### On the share of Ga replaced by Al required for a given lattice parameter a of Hf2Ga (I4/mcm)

Which share of Ga replaced by Al brings the lattice parameter a of Hf2Ga (I4/mcm) to 6.7655 Å, within 0.0070 Å? Calculations with SevenNet-l3i5 in SevenNet 0.13.0 can answer this. The available settings are limited to 0, 25, 50, 75 and 100 %, so the answer has to be taken from among these.

At 25 %, the calculation gives 6.7336 Å. This falls short of the target. To find out which direction raises it, a second run at 75 % was made, giving 6.7973 Å.

Linearly, the target would be reached at about 50 %. The nearest setting available is 50 %, and it yields 6.7704 Å. This meets the target within the tolerance. The search is complete after three runs.